Here the question is which of 14 crystals of three elements gives a minimum direct gap of 5.2 eV. A deviation of 0.2 eV is allowed. The minimum direct gap is calculated candidate by candidate, using TASK in GPAW. Before these calculations, the structures were relaxed. The method for that step was r2SCAN.

The mean atomic mass is already available for all candidates. The table gives it.

| candidate | structure | mean atomic mass (u) |
|---|---|---|
| InCuTe2 | I-42d | 108.4 |
| In2BN3 | P6_3mc | 47.1 |
| ZrSO | P4/nmm | 46.4 |
| LiZnP | half-Heusler | 34.4 |
| SrP2C | R-3m | 40.4 |
| CaCo2Se4 | spinel | 67.7 |
| LiAlSe2 | I-42d | 48.0 |
| SiGeO4 | Pnc2 | 27.5 |
| In4SbP3 | Amm2 | 84.2 |
| MgGeN2 | R-3m | 31.2 |
| ZrSiC2 | P3m1 | 35.8 |
| ZrPdSn | half-Heusler | 105.5 |
| InAgSe2 | I-42d | 95.2 |
| AlAsS4 | I-4 | 38.4 |

The choice is guided by earlier results. In crystals of three elements, the mean atomic mass and the minimum direct gap mostly move in opposite directions. A higher mean atomic mass points to a smaller minimum direct gap. Start with CaCo2Se4. The calculation gives 1.3 eV. The value is too low. The next crystal, MgGeN2, has a lower mean atomic mass: 31.2 u. It gives 4.4 eV. Too low. The next candidate needs a lower mean atomic mass. That is SiGeO4, at 27.5 u. Its result is 5.1 eV. That is close enough to 5.2 eV. So this crystal is the answer. It took three runs.